# Searching among crystals that contain boron for a chosen density of states near the Fermi level

Among 8 crystals that contain boron, is there one whose density of states near the Fermi level comes to 0.64 states/eV per atom, within 0.04 states/eV per atom? The density of states near the Fermi level of each candidate is worked out in turn, using revPBE in Quantum ESPRESSO. The crystal structures had already been relaxed with PBE before these calculations were made.

The mean atomic mass of each candidate is already known, and is listed below.

| candidate | mean atomic mass (u) |
|---|---|
| AlFe2B2 (Cmmm) | 32.06 |
| NbBC2 (R3m) | 31.93 |
| VBC2 (R3m) | 21.44 |
| FeCoMo4B4 (P4/m) | 54.18 |
| Ni6Si2B (P-62m) | 46.57 |
| Hf4Mo2BN (P-3m1) | 116.33 |
| Ta6Si2B (P-62m) | 128.08 |
| Hf4W2BN (P-3m1) | 138.31 |

The choice is guided by what earlier results show for crystals that contain boron: those with a higher mean atomic mass mostly also have a higher density of states near the Fermi level.

First up is Ta6Si2B: its density of states near the Fermi level comes out at 1.00 states/eV per atom.

The last result is too high. Going to a lower mean atomic mass means Ni6Si2B, with 46.57 u, and its result is 0.44 states/eV per atom.

The last result is too low. Going to a higher mean atomic mass means FeCoMo4B4, with 54.18 u, and its result is 0.56 states/eV per atom.

Since the value is below the target, a crystal with a higher mean atomic mass comes next. Hf4Mo2BN, whose mean atomic mass is 116.33 u, yields 0.93 states/eV per atom.

Here the search runs out of candidates. The guiding rule and the figures gathered over four runs suggest that the crystal in question ought to have a mean atomic mass between 54.18 u and 116.33 u. None of the untried crystals falls within those bounds, however. The best result remains that of FeCoMo4B4, at 0.56 states/eV per atom.